### Na6WSiO8 (P2): control of the effective electron mass by variation of the biaxial strain in the (100) plane

Calculations with r2SCAN, performed in the unnamed plane-wave code, are used to find the biaxial strain in the (100) plane that brings the effective electron mass of Na6WSiO8 (P2) to 3.557 mₑ within 0.010 mₑ. All calculations were performed on structures previously relaxed with PBEsol. Only the settings -1, -0.5, 0, +0.5 and +1 % could be sampled in the runs.

The first calculation, at -1 %, gives 3.464 mₑ. With the first run placed at the extreme setting and its value too low, all remaining candidates lay on one side. Of these, -0.5 % was calculated next and yielded 3.531 mₑ. The previous step went in the right direction but not far enough. The next calculation is therefore performed further on, at 0 %, and gives 3.596 mₑ. Neither -0.5 % nor 0 % gives a result within the tolerance of the target, although these neighbouring settings bracket 3.557 mₑ. The closest result is that of -0.5 %, 3.531 mₑ. By linear interpolation, the target would be reached at about -0.30 %.